## A search over strain along [010] under uniaxial stress for a given minimum direct gap in Si5Ge3 (Cmm2)

We want to find the strain along [010] under uniaxial stress at which Si5Ge3 (Cmm2) has a minimum direct gap of 0.153 eV, within 0.009 eV. The runs are done with PBEsol, using GPAW. It is worth stating the constraint explicitly: the only settings available for runs are -1.6, -0.8, 0, +0.8 and +1.6 %.

A first run at 0 % yields 0.316 eV.

The value is above the target. With a single point the direction is not yet known, so a second run follows at +1.6 %. It gives 0.328 eV.

Since the change went the wrong way, the next run goes to the other side, at -0.8 %, and yields 0.239 eV.

We are closer, though not yet there. Continuing to -1.6 %, we find 0.153 eV.

That lies within the tolerance of the target, so the search ends here.